For Hf2S3O (P2_1), find the biaxial strain in the (100) plane that gives a band gap of 2.20 eV, within 0.01 eV. Method HSE06@PBE, program GPAW. Relaxation of the structures was done earlier, with PBE. Only -2.4, -1.6, -0.8 and 0 % are available as settings.

The first setting, 0 %, gives 2.29 eV. Since the first run already sat at an end of the range and came out too high, the search can only move the other way. -0.8 % gives 2.25 eV. By a linear estimate the target lies at about -1.80 %. Next run at -1.6 %, the nearest setting: 2.22 eV. The last two points, joined by a straight line, give about -2.13 %. Closest available is -2.4 %, giving 2.20 eV. This lies within tolerance. No further runs are needed.